Among 11 crystals of space group P-6m2, we search for one whose elastic constant C11 equals 250.84 GPa to within 10.00 GPa. Each candidate is calculated in turn with SevenNet-l3i5 in SevenNet. As a starting point, the following table gives the mean nearest-neighbour distance of each candidate, taken from earlier calculations.

```json
[
  {"candidate": "TaNbPC", "mean nearest-neighbour distance (Å)": 2.32},
  {"candidate": "Ta2Nb2CN3", "mean nearest-neighbour distance (Å)": 2.23},
  {"candidate": "Zr6BiSb", "mean nearest-neighbour distance (Å)": 3.11},
  {"candidate": "AlCo6Mo", "mean nearest-neighbour distance (Å)": 2.49},
  {"candidate": "Sr2Cd5Co5", "mean nearest-neighbour distance (Å)": 2.70},
  {"candidate": "Y6ZnAg", "mean nearest-neighbour distance (Å)": 3.26},
  {"candidate": "Ni2Pd", "mean nearest-neighbour distance (Å)": 2.53},
  {"candidate": "TaVCo6", "mean nearest-neighbour distance (Å)": 2.48},
  {"candidate": "Ta2AsP", "mean nearest-neighbour distance (Å)": 2.58},
  {"candidate": "CoCu7", "mean nearest-neighbour distance (Å)": 2.54},
  {"candidate": "Mo2GeC", "mean nearest-neighbour distance (Å)": 2.32}
]
```

Among crystals of space group P-6m2, a larger mean nearest-neighbour distance has mostly gone together with a lower elastic constant C11 in earlier results, and the search makes use of this. Starting with TaVCo6, we obtain an elastic constant C11 of 345.94 GPa. Being above the target, this result leads us to Ta2AsP, which has a larger mean nearest-neighbour distance of 2.58 Å. The calculation returns 209.48 GPa. A straight line through the last two results puts the target at a mean nearest-neighbour distance of about 2.55 Å. Among the remaining candidates, CoCu7 comes nearest, at 2.54 Å, and it gives 257.52 GPa. Since this result falls within the tolerance, this is the crystal that was sought, found after three runs.